At which share of Se replaced by Ge does the lattice parameter c of Cu2ZnSnSe4 (I-42m) come to 11.36 Å, to within 0.01 Å? Calculations with PBEsol in the unnamed code are used to answer this. Calculations are available only at the following settings: 0, 6.25, 12.5 and 25 %.

A first calculation at 0 % returns 11.31 Å.
At the extreme setting used first, the value was too low. This leaves only the settings on one side to be tried. The run at 6.25 % gives 11.36 Å.
The result is within the tolerance, so no further run is needed. In total, two runs were made.